At which thickness of a film with (110) faces does the electron affinity of SiN2 (Pa-3) reach 5.06 eV, within 0.01 eV? To answer this, we ran r2SCAN calculations in VASP. We only have calculations at 4.7, 6.3, 7.9 and 9.4 Å, so those are the settings to choose from.

Starting at 9.4 Å, we get 4.79 eV. At the end of the range, the first run gave a value that is too low. That leaves settings on one side only. Next is 7.9 Å, which gives 4.87 eV. Since the last step helped but not enough, we push on to 6.3 Å, which gives 4.92 eV. Right direction, too small a step. A run further along, at 4.7 Å, comes out at 5.06 eV. That is within the tolerance, so the search stops here.